Locating a wanted effective hole mass among crystals that contain magnesium

Among 12 crystals that contain magnesium, one with an effective hole mass of 0.504 mₑ within 0.020 mₑ is the goal. We compute the effective hole mass candidate by candidate with GLLB-SC in GPAW. A prior relaxation with r2SCAN supplies the crystal structures for these calculations.

Earlier calculations supply the band gap for all candidates, and the table below lists them.

```
candidate,band gap (eV)
MgCdHgTe3 (P3m1),0.840
MgCd3HgSe5 (Cm),1.350
Ca2MgS3 (P-3m1),4.807
Mg2CdSe2S (Cmc2_1),4.005
MgTiSe3 (R-3),0.978
MgGeP2 (I-42d),2.522
CaMg2AsP (P3m1),2.778
Mg2TiGeO6 (R3),5.664
SrMgTe2 (R-3m),3.448
MgZnCdHgTe4 (Aem2),1.387
MgZn3O4 (P3m1),3.002
MgCd5S6 (P31m),2.927
```

The choice follows a trend from earlier results for crystals that contain magnesium: those with a larger band gap mostly have a larger effective hole mass.

1. For the first candidate, MgZn3O4, the calculation gives 0.763 mₑ.
2. To bring the result down, the next candidate is MgGeP2, whose band gap of 2.522 eV is smaller. It gives 0.326 mₑ.
3. A straight line through the last two results puts the target at a band gap of about 2.718 eV. Of the candidates left, CaMg2AsP comes nearest with 2.778 eV, and it gives 0.403 mₑ.
4. That is too low, so the next candidate has a larger band gap: MgCd5S6, at 2.927 eV. It gives 0.511 mₑ.

With 0.511 mₑ, MgCd5S6 meets the target after four runs.